# Search for the thickness of a film with (111) faces that sets the density of states near the Fermi level of Ru2P (antifluorite)

The aim is to find the thickness of a film with (111) faces at which Ru2P (antifluorite) has a density of states near the Fermi level of 1.335 states/eV per atom, within 0.009 states/eV per atom. The density of states near the Fermi level is calculated with r2SCAN in VASP 6.6.1. The available settings are limited to 6.3, 9.5, 12.7 and 15.8 Å.

At 12.7 Å, the first run yields 1.222 states/eV per atom.
The value is below the target. Since a single run gives no direction, a second run follows at 15.8 Å, with 1.167 states/eV per atom.
This step was in the wrong direction. Going to 9.5 Å, on the opposite side, gives 1.256 states/eV per atom.
The change was in the right direction, though too small, so 6.3 Å is tried next, with 1.340 states/eV per atom.
With this result inside the tolerance, the search is complete after four runs.